The goal is to find the pressure at which the lattice parameter a for CO2 (rutile) comes to 4.142 Å, within 0.009 Å. I ran PET-OMat-S+D3(BJ) calculations in UPET 0.3.1 at several settings. Only 0, 0.5, 1, 1.5 and 2 GPa are available as settings for the runs, so intermediate values can't be checked directly.

I started at 0 GPa and got 4.412 Å. The value so far is too high. Since pressure usually shortens the lattice parameters, the next setting to try is 1 GPa, which gave 4.199 Å. A straight line through the last two runs hits the target at about 1.27 GPa. The nearest setting available is 1.5 GPa, which gives 4.164 Å. The linear estimate from the last two runs is about 1.81 GPa. I used the nearest available setting, 2 GPa, and got 4.119 Å. No setting hits the target here. 1.5 GPa and 2 GPa are neighbours, and 4.142 Å lies between their results, but neither lands within the tolerance. The closest is 1.5 GPa, with 4.164 Å. A straight line between the two results reaches 4.142 Å at about 1.74 GPa.